**Density of states near the Fermi level of As3Se2S (P-3m1) as a function of pressure**

Sought: the pressure that gives As3Se2S (P-3m1) a density of states near the Fermi level of 0.454 states/eV per atom, within 0.006 states/eV per atom. All runs were made with LDA in FLEUR MaX-R8.1. The structures used here were obtained beforehand by relaxation with PBEsol. No settings other than 0, 5, 10, 15 and 20 GPa were considered in the calculations.

First, a run at 0 GPa is performed, giving 0.549 states/eV per atom. A value that was too high was obtained in the first run, which used one of the two extreme settings. The remaining candidates all lay on one side, and 10 GPa was taken next. The result was 0.454 states/eV per atom. The target 0.454 states/eV per atom is thereby reached within the tolerance, and no further runs were made.